Looking for the share of S replaced by Te that gives MgAg2GeS4 (Ama2) a lattice parameter b of 8.17 Å (within 0.05 Å). Using PBEsol in VASP 6.6.1. We can compute at 0, 25, 62.5, 87.5 and 100 % and at no other settings.

Initial setting 62.5 %. Got 8.67 Å.

Too high. One run does not show which way to go. Second run at 25 %: 8.15 Å.

That is within the tolerance. We stop here.

Interpolation puts exactly 8.17 Å at roughly 26.4 %.